Using SevenNet-0 in SevenNet, I searched for the share of S replaced by Se that brings the mean nearest-neighbour distance of FeS (single layer) to 2.203 Å, within 0.006 Å. The settings are limited to 0, 25, 50, 75 and 100 %, so any run has to use one of them.

I began with a run at 25 % and got 2.165 Å. The value is too low, and one run alone does not show the direction. A second run at 50 % gave 2.182 Å.

A linear estimate from the last two runs points to about 81 %. I used 75 %, the closest available setting, and it gave 2.202 Å. Since this lies within the tolerance, no further runs were needed. The search took three runs in total.